**Searching crystals of space group Pm-3m for a given volume per atom**

We seek, among 9 crystals of space group Pm-3m, one with a volume per atom of 10.214 Å³ (tolerance 0.600 Å³). Candidates are calculated one by one with r2SCAN in the unnamed code. The candidates are listed below with their mean atomic mass, which is known beforehand.

```json
[
  {"candidate": "Sr3GeO", "mean atomic mass (u)": 70.30},
  {"candidate": "LaRh3B", "mean atomic mass (u)": 91.69},
  {"candidate": "NbSi3N4", "mean atomic mass (u)": 29.15},
  {"candidate": "La4SeS3", "mean atomic mass (u)": 91.35},
  {"candidate": "CoPd3Si8", "mean atomic mass (u)": 50.24},
  {"candidate": "Sc3TiN4", "mean atomic mass (u)": 29.85},
  {"candidate": "Pr3GaC", "mean atomic mass (u)": 100.89},
  {"candidate": "Mg3VO4", "mean atomic mass (u)": 23.48},
  {"candidate": "Sr3MgO4", "mean atomic mass (u)": 43.90}
]
```

In earlier results for crystals of space group Pm-3m, the mean atomic mass and volume per atom mostly rise together, a higher mean atomic mass going with a larger volume per atom. This shapes the choice.

We begin with Mg3VO4, which gives 9.502 Å³. Below target, so the next candidate has a higher mean atomic mass. This is NbSi3N4, at 29.15 u, giving 10.021 Å³. This crystal therefore meets the requirement, which ends the search.